At which pressure does the density of NiIrRu2Si8 (R3m) equal 6.86 g/cm³, within 0.03 g/cm³? PBE calculations in the unnamed plane-wave code are used to answer this. Runs are available at 0, 5, 10, 15 and 20 GPa and at no intermediate or further settings.

The first calculation is done at 0 GPa and gives 6.31 g/cm³. So far the result is too low. From physics, pressure raises the density. Accordingly, 10 GPa was run next, and it gave 6.68 g/cm³. A linear estimate based on the last two runs gives 14.9 GPa. This is rounded to the nearest available setting, 15 GPa, which gives 6.84 g/cm³. The result is within the tolerance, which ends the search. In total, three runs were needed.